Calculations with SCAN, carried out in VASP 6.6.1, were used to determine the strain along [001] under uniaxial stress at which the band gap of ZrHfO4 (P-4m2) equals 4.797 eV within 0.007 eV. Prior to these calculations, all structures had been relaxed using PBE. The search is restricted to the computed settings, namely -1.6, -0.8, 0, +0.8 and +1.6 %.

A first calculation at −1.6 % gives 4.629 eV. A value that is too low at the outermost setting leaves only one direction open. This was the outcome of the first run, and the search continued with 0 %, which gave 4.773 eV. Moving further in the same direction, the next run is made at +0.8 %. It gives 4.793 eV. With this result the target of 4.797 eV is met within the tolerance, and the search ends.